The task is to find, among 12 crystals of space group Amm2, a crystal whose Debye temperature is 186 K within 10 K. Each candidate is computed in turn with r2SCAN in GPAW 26.7.0.

The candidates, with their known mean atomic mass, are:

| candidate | mean atomic mass (u) |
|---|---|
| Si3Ge5 | 55.9 |
| AlB3As4 | 44.9 |
| SiGe7 | 67.1 |
| Si5Ge2Sn | 50.5 |
| Cd4TeSeS2 | 90.0 |
| ZnCd3Te3S | 102.2 |
| Cd4Te3Se | 113.9 |
| Ga2In2AsP3 | 67.1 |
| Al2Ga2AsP3 | 45.2 |
| AlB3Sb4 | 68.3 |
| Mg3ZnTeSe2S | 57.0 |
| Cd4SeS3 | 78.1 |

For crystals of space group Amm2, a higher mean atomic mass mostly goes with a lower Debye temperature, as earlier results show. We use this to choose.

We begin with Ga2In2AsP3 and obtain 342 K.

To bring the value down, Cd4TeSeS2 is calculated (mean atomic mass 90.0 u, higher): 191 K.

Since this crystal meets the target, the search is complete after two runs.